The task is to find, among 9 crystals of space group P4/mmm that contain palladium, one with an elastic constant C44 of 76.66 GPa, to within 3.00 GPa. Each candidate is calculated separately with PET-OMat-S in UPET 0.3.1. For each candidate, the volume per atom is already known from previous calculations:

```
candidate   volume per atom (Å³)
MnFe2Pd3                    14.2
KPd2As2                     20.6
InAuPd2                     17.1
Mn2PdRh                     14.7
AuPd2Sn                     17.3
FeAgPd6                     15.3
Cr2CoPd                     12.2
Fe4Ni2PdPt                  12.6
Fe2PdPt                     13.9
```

For crystals of space group P4/mmm that contain palladium, previous results suggest a simple guide: where the volume per atom is larger, the elastic constant C44 is mostly lower. The candidates are picked with this in mind.

1. First calculated is MnFe2Pd3, and the result is 86.96 GPa.
2. The value is too high. A larger volume per atom should help, so Mn2PdRh (14.7 Å³) is next. Its result is 85.42 GPa.
3. Since the result lies above the target, we turn to a crystal with a larger volume per atom. This is InAuPd2, at 17.1 Å³, and it gives 63.74 GPa.
4. A linear estimate from the last two results places the target near a volume per atom of 15.7 Å³. The closest remaining candidate is FeAgPd6, at 15.3 Å³. It gives 77.02 GPa.

That is within the tolerance of the target, and this crystal is the one we wanted.